Which biaxial strain in the (0001) plane gives Si (P6_3/mmc) the wanted density

This entry looks for the biaxial strain in the (0001) plane at which Si (P6_3/mmc) has a density of 2.285 g/cm³, within 0.007 g/cm³. The runs use EDIP in LAMMPS. The choice of setting is limited to 0, +1.5, +3 and +4.5 %.

The first calculation is done at 0 %. It gives 2.330 g/cm³. The value so far is too high. It is known that stretching a crystal usually lowers its density. The next setting is therefore +1.5 %. It gives 2.280 g/cm³. The result meets the target within the tolerance. No further runs are needed.